### Screening crystals that contain gallium by formation energy

Which of these 9 crystals that contain gallium has a formation energy of -1.2929 eV/atom, within 0.0300 eV/atom? We find out by calculating one candidate after another with PET-MAD-S 1.6 in UPET.

Known volumes per atom of the candidates, from earlier calculations:

| candidate | structure | volume per atom (Å³) |
|---|---|---|
| ScAlGaInN4 | Pm | 12.9 |
| Ga4Sb2PN | R3m | 22.1 |
| Al5Ga3N8 | P3m1 | 10.8 |
| Al2Ga2AsN3 | Pm | 13.2 |
| AlGaRh2 | P-3m1 | 13.3 |
| AlGa5As6 | R3 | 22.9 |
| Al2Ga3InAs4P2 | P1 | 22.8 |
| YGa2N3 | P-3m1 | 11.0 |
| Sc3Al2GaN6 | Amm2 | 11.8 |

The choice is guided by earlier results for crystals that contain gallium, in which a larger volume per atom mostly meant a higher formation energy.

We start with Al2Ga3InAs4P2, which gives -0.5044 eV/atom. Too high. So next a crystal with a smaller volume per atom: Al2Ga2AsN3, whose volume per atom is 13.2 Å³. It gives -0.7115 eV/atom. Too high, so we go to a smaller volume per atom: Al5Ga3N8 (10.8 Å³), which gives -1.2796 eV/atom. That matches the target of -1.2929 eV/atom, so this crystal is the one, found after three runs.